## The density of states near the Fermi level of crystals that contain tungsten and the search for a target value

This section identifies which of 17 crystals that contain tungsten has a density of states near the Fermi level of 0.839 states/eV per atom, within 0.040 states/eV per atom. We calculated candidates one by one with PBE in FLEUR. The structures used here had been relaxed with PBEsol.

The mean atomic mass of each candidate is known and given in the table.

```
candidate  structure  mean atomic mass (u)
VWN2           P-3m1                  65.7
WP2             C2/m                  81.9
TaW2B6        P6/mmm                  68.2
VW4N5           I4/m                  85.6
W2MoSi5Ge       I4mm                  75.2
Nb2W2CN         P4mm                  96.6
Co2AgW        P4/mmm                 102.4
WMo           P2_1/m                 139.9
TcW3           Pm-3n                 162.1
Ni2CuW       Heusler                  91.2
RuW2MoC4        Pmm2                  76.6
TaWN2           P3m1                  98.2
NbWSi2          Immm                  83.2
TaWSi           Ima2                 131.0
TiW2Si5Ge       I4mm                  69.8
TiTaW2          P4mm                 149.1
ZrWTe8          P422                 129.6
```

We guided the choice by a trend seen in earlier results for crystals that contain tungsten. Those with a higher mean atomic mass mostly show a higher density of states near the Fermi level.

For ZrWTe8, the first candidate, the density of states near the Fermi level is 0.282 states/eV per atom. The value is too low. The next candidate, TcW3, has a higher mean atomic mass of 162.1 u and gives 0.858 states/eV per atom. The result lies within the tolerance. This crystal is the one sought for a target of 0.839 states/eV per atom, found after two runs.